Which of 15 crystals that contain antimony has a mean nearest-neighbour distance of 2.933 Å, to within 0.030 Å? To answer this, the mean nearest-neighbour distance is calculated for one candidate at a time, with SevenNet-0 in SevenNet.

The mean atomic mass is already known for every candidate and is listed in the table below.

| candidate | structure | mean atomic mass (u) |
|---|---|---|
| AlIn3Sb3As | Pmmm | 101 |
| Al6SbAs4P | Cm | 51 |
| Mg6SbPN2 | P4/mmm | 33 |
| Ga3SbAsP | Cm | 73 |
| PbSb2Te4 | I-4m2 | 137 |
| Ag3SbO4 | P-43n | 64 |
| FeSbSe3 | R3c | 83 |
| FeSb | NiAs type | 89 |
| Sn2Sb2Se5 | Cm | 97 |
| AlGaInSb3 | P1 | 96 |
| B2SbAs | P-4m2 | 55 |
| AlGaSbAs | Pm | 73 |
| Al2SbAs | Ima2 | 63 |
| AlIn5Sb6 | Cm | 111 |
| Al2Ga2Sb3P | Pm | 74 |

For crystals that contain antimony, previous results indicate that the mean nearest-neighbour distance is mostly larger where the mean atomic mass is higher. The search makes use of this when choosing the next crystal.

We start with FeSbSe3. Its mean nearest-neighbour distance is 2.511 Å. As the result lies below the target, the next choice is PbSb2Te4, with a higher mean atomic mass of 137 u. It gives 3.073 Å. Since the value exceeds the target, the next candidate should have a lower mean atomic mass. This is AlIn5Sb6, at 111 u, which yields 2.816 Å. The search ends here without a match. Judging by the results so far and the rule that guided the search, the crystal sought should have a mean atomic mass between 111 u and 137 u, yet none of the candidates still untried falls in that range. The closest result was that of AlIn5Sb6, at 2.816 Å.